We ask at which shear strain between [110] and [001] the mean nearest-neighbour distance of GaAs (zinc blende) reaches 2.417 Å, within 0.002 Å. We answer this with r2SCAN+D3(BJ) calculations in GPAW 26.7.0. Calculations are available only at 0, +2.25, +4.5 and +6.75 %.

Our first run uses 0 % and returns 2.448 Å. Starting from the end of the range gives a value that exceeds the target. All remaining settings lie on one side. The next choice is +2.25 %, giving 2.436 Å. A linear estimate places the target near +5.8 %. The closest available setting is +6.75 %. The run gives 2.416 Å. With this result inside the tolerance, the search stops.